We sought the crystal among 12 crystals of space group I-4 whose Young's modulus is 50.20 GPa, within 4.00 GPa. The Young's modulus was calculated for one candidate at a time with LDA in CP2K. The volume per atom of each candidate is known from earlier calculations and is listed below.

| candidate | volume per atom (Å³) |
|---|---|
| AlNO4 | 10.36 |
| AlGaAg2S4 | 20.30 |
| Ga4Sb2AsP | 24.09 |
| Zn2SiGeP4 | 18.74 |
| ZnAlGaSe4 | 22.92 |
| CuAgHgSnSe4 | 25.04 |
| ZnAlGaSiAs4 | 21.56 |
| Si4GeSnC2 | 15.33 |
| AlGa4As5 | 22.23 |
| Zn2GePbP4 | 20.82 |
| YInAg2Se4 | 27.50 |
| In4Sb2AsP | 29.75 |

The search is guided by a trend seen in earlier results for crystals of space group I-4. In these, a larger volume per atom is mostly accompanied by a lower Young's modulus.

1. We started with ZnAlGaSe4, which gave 71.52 GPa.
2. The value was too high. The next candidate, CuAgHgSnSe4, has a larger volume per atom of 25.04 Å³, and it gave 50.64 GPa.

It is therefore the crystal that was looked for. The search required two runs.